Finding the biaxial strain in the (001) plane that gives LaYAl2O6 (I-42m) a chosen minimum direct gap

We want the minimum direct gap of LaYAl2O6 (I-42m) to come to 3.146 eV, give or take 0.020 eV, by changing the biaxial strain in the (001) plane. Each run is a calculation with PBEsol in CP2K. These calculations start from structures that had already been relaxed with PBE. Only the following settings are available for runs: -3, -2, -1 and 0 %.

A first calculation at −2 % yields 3.293 eV. The first value lies above the target. To learn which way to move, we add a run at −1 %, giving 3.409 eV. Drawing a straight line through the last two results, we expect the target near −3.3 %. We run at −3 %, the closest setting available, and obtain 3.160 eV. This result is close enough to the target of 3.146 eV, and we stop here after three runs.